The aim is to find the biaxial strain in the (110) plane at which Sr3ZrTi2O9 (P4/mmm) has a volume per atom of 13.43 Å³, to within 0.04 Å³. The runs use MACE-MPA-0 in MACE. The available settings are -1, 0, +1 and +2 %, and no others.

The search begins at 0 %, with a result of 13.16 Å³. We are too low at the moment. Since stretching a crystal usually gives it more volume, +2 % is the sensible next step. It comes out at 13.51 Å³.

The target lies between the results at 0 % and +2 %, so the next run is at +1 %. It gives 13.33 Å³. No available setting hits 13.43 Å³. It lies between the results of the neighbouring settings +1 % and +2 %, and both miss the tolerance. Closest is +2 % at 13.51 Å³. By linear interpolation, the target would be reached at about +1.6 %.